Among 11 films with (010) faces that contain phosphorus, one with an electron affinity of 4.614 eV to within 0.040 eV is sought. Candidates are calculated one after another, using PBE in GPAW. Geometries were taken from a prior relaxation with PBEsol. Values of band gap for the candidates, as obtained in earlier calculations, are collected below.

\begin{tabular}{lrrr}
\hline
candidate & crystal structure & film & band gap (eV) \\
\hline
AlInAsP(010) & Pm & 10.2 Å & 0.9 \\
Al2GaP3(010) & Imm2 & 5.8 Å & 0.5 \\
Ga2InAsP2(010) & Imm2 & 18.0 Å & 0.6 \\
AlGaInP3(010) & Cm & 7.9 Å & 1.4 \\
GaInAsP(010) & Cm & 6.1 Å & 0.4 \\
AlInP2(010) & Pmc2\_1 & 20.8 Å & 1.4 \\
AlB3As2P2(010) & Cm & 6.8 Å & 0.4 \\
Al6SbAsP4(010) & Cm & 17.9 Å & 0.6 \\
In3SbAsP(010) & Imm2 & 10.9 Å & 0.5 \\
AlGaIn2P4(010) & Cm & 10.0 Å & 1.5 \\
AlGa2AsP2(010) & Cm & 7.8 Å & 1.2 \\
\hline
\end{tabular}

For films with (010) faces that contain phosphorus, earlier results indicate that the electron affinity is mostly smaller where the band gap is larger. This trend is used to select the next candidate.

For the first candidate, AlGaIn2P4(010), the electron affinity comes out as 3.828 eV. As the result lies below the target, In3SbAsP(010) is chosen next for its smaller band gap of 0.5 eV. It yields 4.100 eV. With the value too low, the next choice is GaInAsP(010), whose band gap of 0.4 eV is smaller. The calculation gives 4.614 eV. The value is within the tolerance of the target, so this is the crystal that was looked for, and three runs were needed.